Which of 11 crystals of space group C2/m has a formation energy of -2.4711 eV/atom, within 0.0900 eV/atom? The formation energy is calculated with r2SCAN in VASP 6.6.1, one candidate at a time. Already known for every candidate is its mean atomic mass, given here.

```
candidate   mean atomic mass (u)
Na6ZnSb2                      50
Co2NiIrSi8                    49
Mg2SiGeO6                     25
Y2Sc2AlN5                     36
NbCuO3                        41
Ta3NbN4                       86
Si3Pb2                       100
CaAs3                         66
MgZnO2                        30
Ca2YRuO6                      37
Mg4Zn3O7                      29
```

Earlier results for crystals of space group C2/m show that those with a higher mean atomic mass mostly have a higher formation energy. This guides the choice. With MgZnO2 as the starting point, the result is -2.3030 eV/atom. With the value too high, Mg2SiGeO6 is tried next for its lower mean atomic mass of 25 u. Result: -2.5563 eV/atom. This is the crystal that was looked for. It meets -2.4711 eV/atom, and the search needed two runs.